My aim was to find a crystal among 14 crystals that contain iron with a mean nearest-neighbour distance of 1.543 Å, allowing a deviation of 0.030 Å. Each candidate was calculated separately with PBEsol in VASP 6.6.1.

The candidates and their known mean atomic mass are given in the following table.

```
candidate    structure  mean atomic mass (u)
FeCoNi3Pd3        P4mm                  76.3
Fe3Cu             Cmmm                  57.8
FeNi2             Cmmm                  57.7
Fe5SiB2         I4/mcm                  41.1
MnFe2Pt          P-6m2                  90.4
Fe7Ru            Im-3m                  61.5
Fe2Co6NiSi3     I4/mmm                  50.7
K2FeO4            Cmcm                  28.3
Sr2FeNiO6       P4/mmm                  38.6
ScTaFeRu          P4mm                  95.7
FeHO2             Cmcm                  22.2
MnFe            P4/nmm                  55.4
FeIr              R-3m                 124.0
MnFe5Co4        P4/mmm                  57.0
```

Since earlier results for crystals that contain iron show that a higher mean atomic mass mostly means a larger mean nearest-neighbour distance, I used the mean atomic mass to decide where to look next.

The search started with Fe7Ru, whose mean nearest-neighbour distance turned out to be 2.457 Å. Since the result was above the target, I moved to a lower mean atomic mass and tried FeHO2 (22.2 u), which gave 1.563 Å. This crystal is the one I was looking for, so the search ended there.